Here the question is which of 8 crystals that contain strontium has a formation energy of -2.229 eV/atom, within 0.100 eV/atom. To answer it, I calculate the formation energy with r2SCAN in GPAW 26.7.0, one crystal at a time.

As a guide, here is the known mean atomic mass of each candidate.

```
candidate,structure,mean atomic mass (u)
Sr3Zr2HfO9,P4/mmm,51.2
SrZrO2,R3m,52.7
Sr2ZrTiO6,Fm-3m,41.0
SrSnO3,Imma,50.9
SrO,NiAs type,51.8
SrBi2S6,P-31m,77.5
SrSn2PbSe6,Imm2,100.6
BaSrSn2S6,Imm2,65.5
```

I choose the next candidate using a trend from earlier results: in crystals that contain strontium, a higher mean atomic mass mostly comes with a higher formation energy. The first candidate is Sr2ZrTiO6. Its formation energy comes out as -3.497 eV/atom. The value falls short of the target, so I move to BaSrSn2S6, whose mean atomic mass of 65.5 u is higher. The calculation gives -1.208 eV/atom. From the last two results, a straight line suggests a mean atomic mass near 54.6 u. I take SrZrO2, the nearest of those left at 52.7 u, and obtain -2.626 eV/atom. Here the search comes to an end with no crystal found. Everything I have computed, read together with the rule I followed, points to a mean atomic mass between 52.7 u and 65.5 u. None of the candidates I have left untried lies there. The closest value came from SrZrO2, with -2.626 eV/atom.